Goal: an effective electron mass of 0.046 mₑ, to within 0.009 mₑ. The candidates are 8 crystals that contain phosphorus. RPBE calculations in GPAW are run for one at a time. All structures come from an earlier relaxation with PBE.

Below is the band gap of each candidate, taken from earlier calculations.

| candidate | band gap (eV) |
|---|---|
| Al2GaAsP2 (Cm) | 1.682 |
| AlGaInP3 (Cm) | 1.611 |
| Ga3As2P (P3m1) | 0.684 |
| Ga5AsP4 (Imm2) | 1.390 |
| GaPO4 (P3_121) | 4.593 |
| GaCuPCl (R3m) | 1.466 |
| Ga2In4AsP5 (Pm) | 0.458 |
| Al2In4AsP5 (Pm) | 0.909 |

We can use a trend here. Earlier results for crystals that contain phosphorus show that the effective electron mass is mostly larger where the band gap is larger. This points to the next candidate.

First up: Al2In4AsP5, with an effective electron mass of 0.095 mₑ.

Too high. We move to a smaller band gap and pick Ga2In4AsP5 (0.458 eV). The result is 0.049 mₑ.

This is within the tolerance. It is the crystal we were looking for.